**Search over pressure for a chosen lattice parameter a of Hf2TiRuN4 (Pmmm)**

The target was a lattice parameter a of 3.1089 Å for Hf2TiRuN4 (Pmmm), within 0.0008 Å, reached by varying the pressure. The calculations used LDA in SIESTA 5.4.2. Runs were possible only at 0, 2, 4 and 6 GPa.

The first run, at 0 GPa, gave 3.1198 Å.

It is known that pressure usually shortens the lattice parameters. Because the current value was too high, 2 GPa was chosen next. It gave 3.1142 Å.

The last two results, joined by a straight line, pointed to about 3.9 GPa. The nearest setting was 4 GPa, which gave 3.1087 Å.

That met the target of 3.1089 Å within the tolerance, which closed the search.